The question is at which biaxial strain in the (001) plane the Fermi velocity of FeCoNiPt (Pmmm) comes to 3.366 ×10⁵ m/s, within 0.008 ×10⁵ m/s. It was answered by calculations with PBE using Quantum ESPRESSO. Calculations can be performed only at the following settings: -0.75, 0, +0.75 and +1.5 %.

The first run, at +1.5 %, gave 3.299 ×10⁵ m/s.

Since the first run, at the outermost setting, gave too low a value, only one direction was left open. Accordingly, 0 % was examined next, and 3.419 ×10⁵ m/s was obtained.

A linear estimate from the last two runs places the target near +0.66 %. The run was made at +0.75 %, the closest setting available, and gave 3.367 ×10⁵ m/s.

This result is within the tolerance, so the search was concluded.